### Finding the pressure that gives NaPTeSe (P3m1) a target lattice parameter a

Calculations with PBE in GPAW 26.7.0 are used to find out at which pressure the lattice parameter a of NaPTeSe (P3m1) equals 4.3759 Å, to within 0.0100 Å. Calculations are possible at 0, 1.5, 3 and 4.5 GPa. Settings in between these values are not covered.

At 1.5 GPa, the first calculation gives 4.4649 Å. Because pressure usually shortens the lattice parameters, and the value so far is too high, the workflow moves to 3 GPa. This run gives 4.4069 Å. A linear estimate from the last two results places the target near 3.8 GPa. The next run is therefore at 4.5 GPa, the closest setting available, and it gives 4.3586 Å. Since 3 GPa and 4.5 GPa are neighbours among the available settings and their results bracket 4.3759 Å without either being within the tolerance, no setting satisfies the search. The best available is 4.5 GPa, at 4.3586 Å. Linear interpolation gives about 4.0 GPa for the target.